We look among 11 crystals that contain scandium for one with a band gap of 0.61 eV, within 0.10 eV. Each candidate is calculated separately with PBE in GPAW 26.7.0. We did not relax the structures again, since they had already been relaxed with PBEsol.

As a guide we use the mean atomic mass, known for all candidates and listed below.

| candidate | structure | mean atomic mass (u) |
|---|---|---|
| ScAgF4 | P4/mmm | 38.14 |
| Sc2TaNbGe4O16 | C2 | 37.93 |
| Sc3Ga2InN6 | C2/m | 39.43 |
| SrScSi2Sn2 | Amm2 | 71.03 |
| Lu2ScAlO6 | P4/mmm | 51.79 |
| ScNbGa2 | P4/mmm | 69.33 |
| ScAlTeC | R3m | 52.89 |
| ScGaCu2O4 | P-3m1 | 38.22 |
| ScAlO3 | Pnma | 23.99 |
| BaScIr6Si4 | P6/mmm | 120.66 |
| Sc2Ni2SnSe | R3m | 67.50 |

What we know from crystals that contain scandium is that a higher mean atomic mass tends to come with a smaller band gap. The choice of candidates follows from this.

We start with Lu2ScAlO6 and obtain 2.68 eV.

The value exceeds the target, so SrScSi2Sn2, with a higher mean atomic mass of 71.03 u, comes next and gives 0.00 eV.

A straight line through the last two results puts the target at a mean atomic mass of about 66.65 u. Of the crystals left, Sc2Ni2SnSe comes nearest (67.50 u), and it gives 0.00 eV.

As the value falls short of the target, the next candidate is chosen with a lower mean atomic mass. This is ScAlTeC (52.89 u), which yields 0.67 eV.

The search ends here, since this is the crystal we wanted.